A crystal with a chosen shear modulus among crystals that contain boron

This search covers 11 crystals that contain boron. The target shear modulus is 79 GPa, within 7 GPa. Candidates are calculated one after the other with PET-OMAD-S in UPET. Known values of mean nearest-neighbour distance from earlier calculations are given in the table for each candidate.

<table>
<tr><th>candidate</th><th>structure</th><th>mean nearest-neighbour distance (Å)</th></tr>
<tr><td>GaB2P3</td><td>I-4m2</td><td>2.047</td></tr>
<tr><td>InB5Sb5As</td><td>Cm</td><td>2.252</td></tr>
<tr><td>HfTi3B8</td><td>P6/mmm</td><td>1.954</td></tr>
<tr><td>GaInB6P4N4</td><td>Cm</td><td>1.686</td></tr>
<tr><td>In3BP4</td><td>R3m</td><td>2.328</td></tr>
<tr><td>B12Bi2SbAs3P6</td><td>Pm</td><td>2.029</td></tr>
<tr><td>B5As2PN2</td><td>R3m</td><td>1.755</td></tr>
<tr><td>Ti3SiB2</td><td>P6_3/mmc</td><td>2.278</td></tr>
<tr><td>In3BP4</td><td>P-43m</td><td>2.223</td></tr>
<tr><td>GaAg2BSe4</td><td>I-4</td><td>2.250</td></tr>
<tr><td>ScZr2B6</td><td>R-3m</td><td>2.045</td></tr>
</table>

The choice uses a trend seen before in crystals that contain boron. Crystals of this kind with a larger mean nearest-neighbour distance mostly have a lower shear modulus. The first candidate, GaAg2BSe4, gives 17 GPa. Below the target. Next candidate: GaB2P3, with a smaller mean nearest-neighbour distance of 2.047 Å. Result: 79 GPa. This is the crystal we were looking for. No further candidate is needed.